### The maximum atomic spin moment of crystals that contain copper and a search for a target value

This part looks for a crystal among 8 crystals that contain copper whose maximum atomic spin moment is 1.52 μB, with a tolerance of 0.04 μB. Candidates are calculated one after the other with LDA, using GPAW. A separate method, r2SCAN, was used to relax the crystal structures before these calculations were made.

The table below lists the density of states near the Fermi level of each candidate, taken from earlier calculations.

```
candidate          DOS within 0.2 eV of the Fermi level (states/eV per atom)
Al2Ni2Cu3Pt3 (Pm)                                                      0.786
CoCu2Sn (Heusler)                                                      0.842
CoCu (NiAs type)                                                       1.047
TiAlCu2 (P4/mmm)                                                       0.827
CoCu3 (P6_3/mmc)                                                       1.170
Al5CoNi3Cu (P4mm)                                                      0.421
ZrCuF6 (Fm-3m)                                                         0.469
NiCu2SnS4 (I-4)                                                        0.727
```

Previous results for crystals that contain copper indicate that the maximum atomic spin moment is mostly larger where the density of states near the Fermi level is higher. This relation guided the search.

1. The search starts with Al2Ni2Cu3Pt3, which gives 0.33 μB.
2. The result lies below the target, so CoCu is tried next, as its density of states near the Fermi level is higher (1.047 states/eV per atom). It gives 1.51 μB.

This is within the tolerance of the target, so this crystal is the one that was looked for.